The pressure at which the lattice parameter a of GaAlP2 (P3m1) equals 3.8151 Å, to within 0.0010 Å, is found by calculations in Quantum ESPRESSO with PBEsol. Runs can be carried out at 0, 0.5, 1 and 2 GPa and at no other setting.

The search begins at 0 GPa, where the value is 3.8444 Å. With the value too high, the next setting is chosen on the side indicated by physics: pressure usually shortens the lattice parameters. This gives 1 GPa, with the result 3.8297 Å.

From the last two runs, a straight line puts the target near 1.99 GPa. Taking the closest setting, 2 GPa, gives 3.8156 Å. The tolerance is met, so no further run is needed.